**Setting the minimum direct gap of CuBSe2 (I-42d) by pressure**

The question is at which pressure the minimum direct gap of CuBSe2 (I-42d) reaches 1.67 eV, within 0.01 eV. I answered it with PBEsol calculations in SIESTA. I took structures that had already been relaxed with HSE06. I can only run it at 0, 3, 6 and 12 GPa.

Starting at 12 GPa, I got 1.45 eV. My first run sat at the very end of the available settings. Its value came out too low. So the search can only move in one direction. I ran 6 GPa next. The result is 1.56 eV. A straight line through the last two runs reaches the target at about 0.0 GPa. The nearest available setting is 0 GPa, which gives 1.67 eV. That is within the tolerance, so the search stops here.